Target: a Young's modulus of 71.61 GPa, within 10.00 GPa. Candidates: 11 crystals of space group P2/m. Each is calculated in turn with PET-OMAD-S in UPET. The mean nearest-neighbour distance of each candidate is known from earlier calculations. The values are listed below.

| candidate | mean nearest-neighbour distance (Å) |
|---|---|
| Ge8Se5S3 | 2.73 |
| TaWMo2 | 2.73 |
| HfPd2PtGe2 | 2.63 |
| TaMo5 | 2.71 |
| MgSnPb4Se4S2 | 2.88 |
| Ag3AuSn4 | 2.80 |
| Sc4Al2GaInN8 | 2.14 |
| YSc2AlN4 | 2.21 |
| TaAsP | 2.52 |
| Y6ScGaN8 | 2.34 |
| Ta2Pd5Ir5 | 2.71 |

The choice of candidates relies on earlier results for crystals of space group P2/m. There, the Young's modulus mostly falls as the mean nearest-neighbour distance rises. Those with a larger mean nearest-neighbour distance mostly have a lower Young's modulus. First, TaAsP is tried. Its Young's modulus is 226.78 GPa. The value lies above the target. So the next candidate should have a larger mean nearest-neighbour distance. MgSnPb4Se4S2 is chosen, at 2.88 Å. Its result is 66.63 GPa. Its value meets the target of 71.61 GPa within the tolerance. The search stops with this crystal.